The task is to find the strain along [001] under uniaxial stress that gives TiNbN2 (P4/mmm) a volume per atom of 10.023 Å³ within 0.005 Å³. Each run is a PBEsol calculation in VASP. The set of possible settings is fixed: -0.5, 0, +0.5 and +1 %.

At -0.5 %, the first calculation gives 9.915 Å³.

So far the value is too low. The next setting follows from the fact that stretching a crystal usually gives it more volume, which points to +0.5 %. Its result is 9.986 Å³.

The straight line through the two most recent points crosses the target at about +1.02 %. Running at +1 %, the nearest option, gives 10.022 Å³.

With 10.022 Å³ at +1 %, the target of 10.023 Å³ is met. The search took three runs.